The task: find, among 13 crystals of space group R32, a crystal whose band gap is 2.484 eV, within 0.200 eV. Each candidate gets its own PBEsol calculation in FLEUR MaX-R8.1. The calculations start from crystal structures that PBE has already relaxed.

Below we list the mean atomic mass of the candidates, known beforehand.

```
candidate  mean atomic mass (u)
MgSiO3                    20.08
YScAl2O6                  28.38
Hf3W3Sb2                 166.31
YTlO3                     68.26
GaInO3                    46.51
NbRu11                   100.39
AlGaO3                    28.94
AlInSe3                   75.74
VW2N3                     76.77
CaZrS3                    45.50
LaAl2BiO6                 49.78
Al5InN6                   27.81
Ru11Mo                   100.64
```

Earlier results for crystals of space group R32 show that those with a higher mean atomic mass mostly have a smaller band gap. We use this to guide the choice.

The first candidate is YScAl2O6. It gives 4.021 eV. That is too high, so we turn to a crystal with a higher mean atomic mass: YTlO3, with 68.26 u. It gives 0.989 eV. Linear estimate: a mean atomic mass of about 48.60 u. Among the remaining crystals, LaAl2BiO6 (49.78 u) comes nearest, and its result is 2.612 eV. This is the crystal we are looking for, so the search stops here.